Adjusting pressure in ZnCdSe2 (P3m1) until the volume per atom matches the target

Using r2SCAN in the unnamed code, I vary the pressure until the volume per atom of ZnCdSe2 (P3m1) is 23.86 Å³ to within 0.10 Å³. I can only run the calculations at 0, 2, 4 and 6 GPa.

At 2 GPa the result is 24.87 Å³. Result is too high. From physics, pressure lowers the volume per atom. Next I ran 6 GPa, and it gave 23.53 Å³. I picked 4 GPa, between 2 GPa and 6 GPa, because the target lies between their results. It gives 24.15 Å³. Neither 4 GPa nor 6 GPa gets within tolerance of the target, although 23.86 Å³ lies between their results and they are adjacent settings. I note 4 GPa as the closest, with 24.15 Å³. A straight line through both results crosses 23.86 Å³ at about 4.9 GPa.